# Finding the biaxial strain in the (0001) plane at which SiC (P6_3mc) reaches a chosen maximum zone-centre phonon frequency without LO shift

For SiC (P6_3mc), we look for the biaxial strain in the (0001) plane that brings the maximum zone-centre phonon frequency without LO shift to 889 cm⁻¹, allowing a tolerance of 1 cm⁻¹. Each run is a calculation with PBE in VASP. It is worth stating the constraint explicitly: the only settings available for runs are 0, +0.5, +1 and +1.5 %.

We begin at 0 % and obtain 894 cm⁻¹. With the first run at one end of the range and its value too high, there is only one direction left to search. +0.5 % comes next and yields 889 cm⁻¹. That lies within the tolerance of the target, so the search ends here.